The question is at which thickness of a film with (100) faces the work function of ZrSiS (P4/nmm) reaches 4.339 eV, within 0.010 eV. Calculations with PBE in VASP answer it. No runs can be made at settings other than 5.3, 8.9, 12.4 and 16 Å.

The search starts at 16 Å. The result is 4.549 eV. The first run used a setting at one end of the range. Its result was too high. Only settings on one side now remain. The next run uses 12.4 Å. It gives 4.484 eV. Moving on in the same direction, the next run is at 5.3 Å. The result is 4.345 eV. The target of 4.339 eV is met within the tolerance. The search stops here.